To find which of 11 crystals of space group P-43m that contain phosphorus reaches a bulk modulus of 116.9 GPa (within 3.0 GPa), I calculated candidates one after the other using PBE in GPAW 26.7.0. I have listed the mean nearest-neighbour distance for every candidate below, as known from earlier calculations.

| candidate | mean nearest-neighbour distance (Å) |
|---|---|
| BaNaIn3P4 | 2.691 |
| GaB3P4 | 2.064 |
| In4Sb3P | 2.719 |
| In4As3P | 2.625 |
| Y4P2Se3 | 2.754 |
| Al3InP4 | 2.415 |
| NaCaIn3P4 | 2.670 |
| Y4P2S3 | 2.675 |
| NaSrIn3P4 | 2.679 |
| Al4As3P | 2.437 |
| InB3P4 | 2.108 |

To choose, I relied on what earlier results show for crystals of space group P-43m that contain phosphorus: where the mean nearest-neighbour distance is larger, the bulk modulus is mostly lower. The first candidate was GaB3P4, and its bulk modulus came out as 131.4 GPa. Too high, so I picked InB3P4, whose mean nearest-neighbour distance of 2.108 Å is larger. Its result was 117.7 GPa. That matches the target of 116.9 GPa, so the search among the crystals ended here after two runs.